For BeS (zinc blende), we look for the pressure that brings the mean nearest-neighbour distance to 2.0769 Å, to within 0.0040 Å, using PET-OMAD-S calculations in UPET. The available settings are limited to 0, 3, 6, 9 and 12 GPa.

Run one is at 0 GPa and comes out at 2.0956 Å.

So far the result is too high, and pressure usually brings the atoms closer together. That points to 3 GPa, and the run there gives 2.0743 Å. This is close enough to 2.0769 Å, and the search ends.